### Finding the thickness of a film with (11-20) faces at which TaNbN2 (P-6m2) reaches a target work function

For TaNbN2 (P-6m2), we searched for the thickness of a film with (11-20) faces yielding a work function of 4.068 eV within 0.010 eV, with each run calculated at the PBE level in CP2K 2026.2. Structural relaxation preceded these calculations and was done with LDA. Runs can be carried out only at 4.4, 5.8, 7.3 and 8.8 Å, with no intermediate settings.

We began at 5.8 Å, which yields 4.243 eV. Being too high, this value called for a second run to establish the direction, and at 7.3 Å we find 4.302 eV. The value moved away from the target. Going in the opposite direction, to 4.4 Å, gives 4.065 eV. Since this is within the tolerance, the search is complete after three runs.